## Progress on finding the biaxial strain in the (0001) plane that gives NbB2 (P6/mmm) the wanted in-plane stress

The question for this part of the work was at what biaxial strain in the (0001) plane the in-plane stress of NbB2 (P6/mmm) comes to -9.59 GPa, within 1.00 GPa. We answered it with PET-OMAD-S calculations in UPET. Our runs are restricted to -2.4, -1.2, +1.2 and +2.4 %, which means any answer must come from among these points.

The search opened with a run at +1.2 %, which gave 7.12 GPa. Since more stretching needs more tensile stress, and the value found so far was too high, the search shifted to -1.2 %, where the result was -4.83 GPa. Following a straight line through the previous two results, we expected to meet the target at about -2.2 %. The closest available setting, -2.4 %, gave -9.12 GPa. The result matches the target of -9.59 GPa within the tolerance, and with three runs made the search was finished.

The runs discussed in this report are summarised below, arranged in the order in which they were performed.

```
strain (%)  in-plane stress (GPa)
1.2                          7.12
-1.2                        -4.83
-2.4                        -9.12
```